Task: among 8 crystals of space group P4/nmm, locate one whose minimum direct gap lies within 0.1 eV of 2.0 eV. Each candidate gets its own LDA calculation in Quantum ESPRESSO. The structures come from an earlier relaxation with rev-vdW-DF2, a different method from the one used here. Each candidate comes with a known mean atomic mass, as follows:

```
candidate,mean atomic mass (u)
SnPbO2,89.48
MgGeO2,32.23
Pb2SeS,131.36
SnO,67.35
PbIF,117.70
GePbO2,77.96
TlF,111.69
BaGeCl4,58.63
```

Within crystals of space group P4/nmm, earlier results show that a higher mean atomic mass mostly means a smaller minimum direct gap. The search relies on this rule for these crystals only. First candidate: BaGeCl4. Its minimum direct gap comes out at 2.8 eV. Since the value is too high, we try GePbO2, which has a higher mean atomic mass (77.96 u). Result: 1.5 eV. The linear estimate from the last two results points to a mean atomic mass near 70.53 u. The closest remaining candidate is SnO, at 67.35 u. Result: 2.0 eV. This crystal fits 2.0 eV, so the search closes after three runs.